Target formation energy among crystals of three elements

Target: a formation energy of −3.20 eV/atom, within 0.07 eV/atom, among 8 crystals of three elements. Each candidate is calculated in turn with r2SCAN in VASP 6.6.1.

Earlier calculations give the mean nearest-neighbour distance of each candidate, listed below.

| candidate | structure | mean nearest-neighbour distance (Å) |
|---|---|---|
| MgSnO2 | P2_1/m | 2.028 |
| ZrNb2N3 | P2/m | 2.216 |
| SiGeSn2 | C2/m | 2.537 |
| SnPb3Te4 | Pm-3m | 3.248 |
| BaAu2Sn2 | P4/nmm | 2.954 |
| WMo2Si6 | C222 | 2.556 |
| Cs4TeSe5 | Cm | 2.937 |
| Zr2Si3O10 | Imm2 | 1.689 |

The choice is guided by earlier results for crystals of three elements: where the mean nearest-neighbour distance is larger, the formation energy is mostly higher as well.

The search begins with ZrNb2N3, at −1.43 eV/atom. The value is above the target. A candidate with a smaller mean nearest-neighbour distance, Zr2Si3O10 at 1.689 Å, gives −3.16 eV/atom. Zr2Si3O10 gives −3.16 eV/atom and so meets the target, after two runs.